Finding the biaxial strain in the (0001) plane that gives ZrTiN2 (R-3m) the wanted density

The aim here is to find the biaxial strain in the (0001) plane at which ZrTiN2 (R-3m) has a density of 6.42 g/cm³, to within 0.01 g/cm³, using PET-MAD-S 1.6 in UPET. Runs can be carried out at -0.8, 0, +0.8 and +1.6 % but not in between or beyond these settings.

We start at 0 %, which gives 6.40 g/cm³. So far the value is too low. Since stretching a crystal usually lowers its density, the next run moves to the side that this points to, with -0.8 %, and gives 6.46 g/cm³. This search finds no suitable setting. The closest result is 6.40 g/cm³, from 0 %, and it belongs to the neighbouring pair -0.8 % and 0 %, whose results lie on either side of the target of 6.42 g/cm³ without either being within the tolerance. A straight line between them reaches the target at roughly -0.27 %.